A crystal with a density of states near the Fermi level of 0.45 states/eV per atom, to within 0.04 states/eV per atom, is to be found among 12 films that contain lanthanum. Each candidate is calculated in turn with PBEsol in Quantum ESPRESSO 7.5. Listed below, for each candidate, is the mean nearest-neighbour distance as obtained in earlier calculations.

\begin{tabular}{lrrr}
\hline
candidate & crystal structure & film & mean nearest-neighbour distance (Å) \\
\hline
LaNi2As2(100) & P4/nmm & 8.4 Å & 2.454 \\
La2Sc(10-10) & – & 10 Å, Sc at the surface & 3.365 \\
LaAlGe(110) & – & 8 Å, Al at the surface & 2.688 \\
La3Mg(111) & Cu3Au type & 11.6 Å & 3.433 \\
LaC2(001) & I4/mmm & 16.3 Å & 1.718 \\
LaBi(001) & rock salt & 16.4 Å & 3.241 \\
LaCoAgGe2(100) & I-4m2 & 8.4 Å & 2.523 \\
LaInPt(10-10) & P-62m & 6.6 Å & 2.845 \\
LaTiO3(001) & Pnma & 8.3 Å & 2.029 \\
La2CuAgSi2(11-20) & P-6m2 & 6.4 Å & 2.609 \\
LaZnNi(10-10) & P-62m & 6.2 Å & 2.637 \\
LaNi2SiGe(110) & I4mm & 4.1 Å & 2.370 \\
\hline
\end{tabular}

Earlier results for films that contain lanthanum show that those with a larger mean nearest-neighbour distance mostly have a higher density of states near the Fermi level. This was used to guide the choice of candidates.

The search begins with La2CuAgSi2(11-20), which gives 0.82 states/eV per atom. With the result too high, LaNi2SiGe(110) is taken next, as its mean nearest-neighbour distance of 2.370 Å is smaller. It gives 0.76 states/eV per atom. A crystal with a smaller mean nearest-neighbour distance is required, as the last value is too high. LaTiO3(001), whose mean nearest-neighbour distance is 2.029 Å, yields 0.48 states/eV per atom. The target of 0.45 states/eV per atom is matched within the tolerance by this crystal, and the search was closed after three runs.